The question here is which of 11 crystals that contain hydrogen has a volume per atom of 21.32 Å³, within 0.30 Å³. The volume per atom is calculated for one candidate at a time with r2SCAN+D4 in the unnamed plane-wave code. The table below gives the mean atomic mass of each candidate, which is available before the search begins.

\begin{tabular}{lrr}
\hline
candidate & structure & mean atomic mass (u) \\
\hline
H4NF & P6\_3mc & 6.17 \\
LiH2N & I-4 & 5.74 \\
PH20C20S12O4F6 & P-1 & 13.56 \\
Na3LiH4 & Pm-3m & 9.99 \\
H8SeC13 & P2/c & 11.05 \\
Li4AsH & I4\_1/a & 17.28 \\
LiH & rock salt & 3.97 \\
H3SeC4 & P2\_1/c & 16.25 \\
NaLi3H4 & Pm-3m & 5.98 \\
LiH3Se3C & Pna2\_1 & 32.36 \\
H5C9SClO & P-1 & 11.57 \\
\hline
\end{tabular}

Earlier results for crystals that contain hydrogen indicate that a higher mean atomic mass mostly goes with a larger volume per atom, and the workflow uses this to choose among the candidates. The search starts with PH20C20S12O4F6, and the calculation gives 11.79 Å³. Since the result lies below the target, a crystal with a higher mean atomic mass is taken next: LiH3Se3C, at 32.36 u, which gives 21.21 Å³. This crystal is therefore the one the search was looking for, and the search ends after two runs.